Which of 15 films that contain aluminium has a work function of 3.31 eV, within 0.04 eV? The work function is calculated with PBE in VASP 6.6.1, one candidate at a time. Previous calculations provide the mean nearest-neighbour distance of each candidate. They are listed in the table below.

```
candidate       crystal structure                    film  mean nearest-neighbour distance (Å)
AlPt(110)                  P4/mmm                  11.4 Å                                2.615
GaAl3N4(11-20)               R-3m                   4.4 Å                                2.002
Al5Mo(10-10)               P6_322                  12.8 Å                                2.698
AlGa2As3(001)                   –  8 Å, Ga at the surface                                2.639
Tb3Al(111)             Cu3Au type                   5.5 Å                                3.156
Al3NiRhIr(110)               P4mm                   8.4 Å                                2.519
Al2Ag(10-10)                    –  7 Å, Ag at the surface                                2.807
Al3NiCuIr(110)               P4mm                   8.4 Å                                2.508
Al5In(010)                   C2/m                  18.2 Å                                2.867
Al2CoCu(010)               Pmc2_1                   5.1 Å                                2.434
AlFeCo2(110)               P4/mmm                   4.0 Å                                2.391
Al3CoNiPt(110)               P4mm                   4.1 Å                                2.487
ZnAl4Pd(100)                 I422                   9.3 Å                                2.540
Al4GaN5(100)                 C2/m                   8.4 Å                                1.907
Al3In(0001)                     –  8 Å, In at the surface                                2.905
```

To choose among the candidates, we use what earlier results for films that contain aluminium show: a larger mean nearest-neighbour distance mostly comes with a smaller work function.

The search starts with Al3NiCuIr(110), which gives 4.78 eV. Because this is too high, we try Tb3Al(111), which has a larger mean nearest-neighbour distance (3.156 Å), and obtain 3.33 eV. With this result the search is complete, and this is the crystal that was looked for.